Among 12 crystals that contain niobium, the one with a formation energy of -3.1920 eV/atom, within 0.1000 eV/atom, was sought by calculating one candidate after another with PBEsol in GPAW 26.7.0.

The table below lists the mean nearest-neighbour distance of each candidate, as known from earlier calculations.

```
candidate             mean nearest-neighbour distance (Å)
NbMo (R-3m)                                          2.71
Ta2NbRu4W (P4mm)                                     2.69
NbReB (Fmmm)                                         2.37
HfTiTa4Nb4C10 (P2/m)                                 2.21
NbPd3 (I4/mmm)                                       2.74
Hf2TiNbN4 (Pmmm)                                     2.19
Ta2NbVS8 (Pmmm)                                      2.38
TaNbMo2Si4 (Pmmm)                                    2.54
ZrHf2NbO8 (Pmm2)                                     2.06
Na2TaNbO6 (P4/m)                                     2.08
Zr2TiNbSi4 (Pm)                                      2.53
TaNbW6Si6Ge2 (Fmm2)                                  2.61
```

Earlier results for crystals that contain niobium show that those with a larger mean nearest-neighbour distance mostly have a higher formation energy, and this guided the choice of candidates.

The first calculation, for Na2TaNbO6, gives a formation energy of -2.6217 eV/atom. Since the result lies above the target, the next candidate has a smaller mean nearest-neighbour distance. It is ZrHf2NbO8, at 2.06 Å, and it gives -3.2453 eV/atom. The value is close enough to -3.1920 eV/atom to identify this crystal as the one sought, after two runs.